# Searching crystals of space group Cmm2 for a target shear modulus

Which of 10 crystals of space group Cmm2 has a shear modulus of 67.0 GPa, within 3.0 GPa? The shear modulus is calculated with PBEsol in the unnamed plane-wave code for one candidate at a time.

For each candidate, the formation energy is known from earlier calculations and is given below.

| candidate | formation energy (eV/atom) |
|---|---|
| FeCu3Se2S2 | -0.2594 |
| Nb2VWO8 | -2.4345 |
| SiGeSn2O8 | -1.9292 |
| WSiGe2O8 | -1.9345 |
| YScAg2S4 | -1.3177 |
| TiTaMo2 | -0.0418 |
| TaNbMo2 | -0.0705 |
| Mg2Bi3SbO12 | -1.4314 |
| Mg2TaSb3O12 | -2.0821 |
| Mg2Sb3AsO12 | -1.7488 |

Within crystals of space group Cmm2, earlier results link a higher formation energy to a smaller value of shear modulus in most cases. The candidates are chosen accordingly. Starting with SiGeSn2O8, the shear modulus is found to be 116.6 GPa. To bring the value down, the next candidate is FeCu3Se2S2, with a higher formation energy of -0.2594 eV/atom. Its result is 20.3 GPa. A straight line through the previous two results reaches the target at a formation energy of about -1.0692 eV/atom. Calculating YScAg2S4, the closest remaining candidate at -1.3177 eV/atom, gives 35.7 GPa. Too low a value calls for a lower formation energy, so Mg2Sb3AsO12 (-1.7488 eV/atom) follows. It gives 101.0 GPa. From a linear estimate, the target corresponds to a formation energy of about -1.5243 eV/atom. The search continues with Mg2Bi3SbO12, whose formation energy of -1.4314 eV/atom is nearest, and obtains 68.8 GPa. With this result the search for a crystal matching 67.0 GPa is complete.